Calculations with r2SCAN in VASP were used to find at which share of Ru replaced by Mo the lattice parameter a of RuGe (P2_13) came to 4.8578 Å, within 0.0060 Å. Only 0, 25, 50, 75 and 100 % were available as settings for the runs.

A first run was made at 100 %, giving 4.9732 Å. Because the first run had already used an extreme setting and its value was too high, the search could only move in one direction. The next run used 75 %, which gave 4.9431 Å. A linear estimate from the last two runs put the target at about 4 %, so the next run was at 0 %, the closest setting available. It gave 4.8568 Å. This met the target within the tolerance. In all, three runs were made.

Every run mentioned above appears in the table below, in the order it was made.

```
share replaced (%)   a (Å)
100                 4.9732
75                  4.9431
0                   4.8568
```